We search 10 crystals of four elements for a volume per atom of 25.75 Å³, allowing 0.90 Å³. The volume per atom of each candidate is computed separately with PBE in VASP. The following table gives the known mean atomic mass for all candidates.

```
candidate     structure  mean atomic mass (u)
Co2Ni4W6B         Fd-3m                   113
Mg2Zn3Cd2Se7        R3m                    73
GePbBiP             R3m                   130
Ho2CoNi2Rh         Pnma                   102
NaGaBiI          P6_3mc                   107
MgZnSi4O10         Amm2                    23
AlFeBi2O6            R3                    60
V6Mn6Be9Cu8       Fm-3m                    42
MgZnAl4O8         F-43m                    23
Ca2VTeO6           C2/m                    35
```

Earlier results for crystals of four elements show that those with a higher mean atomic mass mostly have a larger volume per atom. This guides the choice of candidates.

We begin with Ca2VTeO6, which gives 12.65 Å³. This is too low, so the next candidate has a higher mean atomic mass: Mg2Zn3Cd2Se7, with 73 u. It gives 26.31 Å³. The result is close enough to 25.75 Å³, and this crystal completes the search.